### Finding the biaxial strain in the (0001) plane that gives YSc3Al3N7 (R3m) a target volume per atom

We look for the biaxial strain in the (0001) plane that brings the volume per atom of YSc3Al3N7 (R3m) to 10.796 Å³, with a tolerance of 0.030 Å³. Each run uses PBEsol in VASP. You can run the calculation only at 0, +1.2, +2.4 and +3.6 %.

You start at 0 % and obtain 10.391 Å³. So far the result is too low. We know that stretching a crystal usually gives it more volume. This tells us which side to search, and the next run uses +1.2 %, which gives 10.591 Å³. The last two runs, joined by a straight line, suggest about +2.4 %. The closest available choice is +2.4 %, and it yields 10.792 Å³. The value is within the tolerance, and the search ends after three runs.